At which pressure does the minimum direct gap of AlGa2N3 (P3m1) come to 4.12 eV, within 0.02 eV? This is answered with calculations using GLLB-SC in GPAW 26.7.0. All structures used here had first been relaxed with PBEsol. The choice is limited to 0, 3, 6, 9 and 12 GPa, because runs were possible only at these settings.

Starting at 0 GPa gives a value of 3.87 eV. With the first run at the limit of the range and its value too low, only the settings on the far side were left to try. 3 GPa came next and gave 4.00 eV. From a straight line through the last two runs, the target should be reached near 5.8 GPa. The run at 6 GPa, the nearest available setting, gives 4.13 eV. With 4.13 eV at 6 GPa, the target is met after three runs.